At which biaxial strain in its plane does the film height of SnSb2Te2S2 (single layer) reach 10.088 Å, within 0.020 Å? Calculations with PET-OMAD-S in UPET 0.3.1 answer this. Only a discrete set of settings can be examined here, namely -1, -0.5, 0, +0.5 and +1 %.

We begin at 0 % and obtain 10.327 Å.

This is too high, and a single run does not tell us in which direction to move, so a second run is made at −0.5 %. It gives 10.432 Å.

A straight line through the last two runs reaches the target at about +1.14 %. The nearest setting available is +1 %, which gives 10.101 Å.

This lies within the tolerance of the target, so the search ends after three runs.